# The density of GeSn5C4 (R3m) as a function of pressure: locating the target

For GeSn5C4 (R3m), we are looking for the pressure that gives a density of 7.338 g/cm³ within 0.050 g/cm³. Each run is an LDA calculation in CP2K. The available settings are 0, 5, 10, 15 and 20 GPa, and nothing in between can be run.

First up is the run at 0 GPa, which gives 6.820 g/cm³. So far the result is too low. Since pressure raises the density, we moved to 5 GPa next, and that gave 7.217 g/cm³. The last step helped but did not reach the target, so we continued to 10 GPa. The result is 7.482 g/cm³. No setting meets the tolerance. The neighbours 5 GPa and 10 GPa bracket the target of 7.338 g/cm³, with 5 GPa nearer at 7.217 g/cm³. Drawing a straight line between their results, we would expect 7.338 g/cm³ at about 7.3 GPa.